**How to screen crystals of two elements for a target product of resistivity and mean free path**

In this example, the question is which of 11 crystals of two elements has a product of resistivity and mean free path of 11.5 ×10⁻¹⁶ Ω m², within 0.5 ×10⁻¹⁶ Ω m². We calculate the product of resistivity and mean free path for one candidate at a time, using PBEsol in VASP. One detail to keep in mind is that the crystal structures were relaxed with PBE before these calculations were made. Before we start, let's look at the Fermi velocity of each candidate, as found in earlier calculations.

```
candidate,mean Fermi velocity (×10⁵ m/s)
NbRh (P4/mmm),5.9
TiH2 (I4/mmm),2.2
YCu (CsCl type),5.8
ScCu (CsCl type),4.8
NbMo (CsCl type),8.3
HfH2 (I4/mmm),4.7
NbIr (P4/mmm),6.1
ZnCu (CsCl type),12.8
Pt2Si (I4/mmm),10.4
ZrH2 (I4/mmm),4.2
CuPd (CsCl type),3.6
```

Earlier results for crystals of two elements show that those with a higher Fermi velocity mostly have a smaller product of resistivity and mean free path. We can use this to guide the choice.

First on the list is HfH2, which gives a product of resistivity and mean free path of 19.0 ×10⁻¹⁶ Ω m². The value lies above the target. A crystal with a higher Fermi velocity is therefore next: Pt2Si, whose Fermi velocity is 10.4 ×10⁵ m/s. It gives 11.3 ×10⁻¹⁶ Ω m². That value is close enough to the target of 11.5 ×10⁻¹⁶ Ω m², and this crystal is the one the search was after. It took two runs.